Which of 9 crystals of space group Pm has a formation energy of −0.3760 eV/atom, within 0.0100 eV/atom? The formation energy is calculated with PBE+D3(BJ) in VASP 6.6.1, one candidate at a time.

For each candidate, the volume per atom comes from earlier calculations. They are listed below.

| candidate | volume per atom (Å³) |
|---|---|
| TaPtTe2Se2 | 23.203 |
| Bi2Sb2TeSe5 | 28.143 |
| TaPt3Se6S2 | 20.261 |
| TiW3Te3Se5 | 21.582 |
| TaW3Se6S2 | 19.512 |
| VW3Se6S2 | 18.990 |
| NbW3Se6S2 | 19.477 |
| MoSnSeS3 | 20.557 |
| Nb2W2TeSe7 | 20.948 |

For crystals of space group Pm, the volume per atom and the formation energy tend to rise together. Earlier results show that a larger volume per atom mostly means a higher formation energy. The search follows that hint. The first candidate is TiW3Te3Se5. Its formation energy comes out at −0.4516 eV/atom. That is too low, so the next candidate should have a larger volume per atom. The choice is TaPtTe2Se2, whose volume per atom is 23.203 Å³. It gives −0.3699 eV/atom. This crystal matches −0.3760 eV/atom closely enough. The search is over.